## A crystal with the target band gap among crystals that contain hafnium

To find which of 12 crystals that contain hafnium has a band gap of 3.73 eV within 0.20 eV, I calculated the candidates one by one with vdW-DF-cx in VASP 6.6.1. Before these calculations, I relaxed all structures with PBE. The following table lists the mean atomic mass of each candidate, which was known before the search.

```
candidate       structure  mean atomic mass (u)
HfO2               rutile                 70.16
ZrHf6TiN8              Cm                 82.63
Hf4AlN3          P6_3/mmc                 97.87
Hf3Si2Ge2SnO16       Pmm2                 46.32
HfVAlC              P-3m1                 67.11
Zr2HfTiO8             P-1                 44.73
Zr3HfO8              Amm2                 48.35
Mg2HfGeO6              R3                 39.57
Zr2HfTiSi4           Pmm2                 65.14
HfSiC2             P6_3mc                 57.65
HfTiO4                 Pc                 48.39
Zr3HfSi2Ge2            Pm                 81.70
```

For crystals that contain hafnium, earlier calculations show that the band gap mostly falls as the mean atomic mass rises: a higher mean atomic mass usually comes with a smaller band gap. This guided my choice. The band gap of Zr2HfTiO8, the first candidate, is 2.44 eV. The value is below the target. Moving to a lower mean atomic mass, I calculated Mg2HfGeO6, whose mean atomic mass is 39.57 u, and found 3.79 eV. That is within the tolerance of the target, and I stopped the search at this crystal.